Exercise: tuning the volume per atom of In4SbP3 (Amm2) through the strain along [010] under uniaxial stress

The task is to find the strain along [010] under uniaxial stress that brings the volume per atom of In4SbP3 (Amm2) to 28.98 Å³, within 0.02 Å³. Each run is a calculation with SevenNet-0 in SevenNet. Runs are possible only at the settings -1.2, 0, +1.2 and +2.4 %.

Step 1: run at 0 %. The value is 28.85 Å³. We have a value that is too low. It is known that stretching a crystal usually gives it more volume. That points the search toward +2.4 %. With +2.4 % we obtain 29.07 Å³. We draw a straight line through the last two results. It meets the target near +1.4 %. We run at +1.2 %, the closest setting, and get 28.97 Å³. That is close enough to 28.98 Å³. No further run is needed.